We want to find the share of Al replaced by Sc at which Al4GaInN6 (Cm) has a mean nearest-neighbour distance of 1.92 Å, within 0.01 Å. To find it, we use calculations with PET-OMat-S, carried out in UPET 0.3.1. Calculations are available only at the following settings: 0, 25, 50, 75 and 100 %.

Our starting point is 50 %, which gives 1.98 Å. The value is too high. Since one run cannot tell us in which direction to move, we try a second setting, 75 %, and obtain 2.02 Å. Moving in that direction made things worse, so we try 25 % on the opposite side and obtain 1.94 Å. We are closer now, though not yet there, so we go on in the same direction to 0 %. This gives 1.92 Å. With this, the target of 1.92 Å is met within the tolerance, and the search is complete.